Aim: to find the strain along [0001] under uniaxial stress at which the electronic permittivity of LiNbO3 (R3c) reaches 5.507, within 0.005. Method: PBEsol calculations in VASP. The protocol allows calculations at -1.6, -0.8, 0, +0.8 and +1.6 % and at no intermediate or further settings.

Run 1, at 0 %, gives 5.483. Too low. To learn which direction raises it, the next run is at +0.8 %, which gives 5.457. Drawing a straight line through the two latest results puts the target near -0.74 %, so the next run is at -0.8 %. It gives 5.509. This is within the tolerance, and the search ends.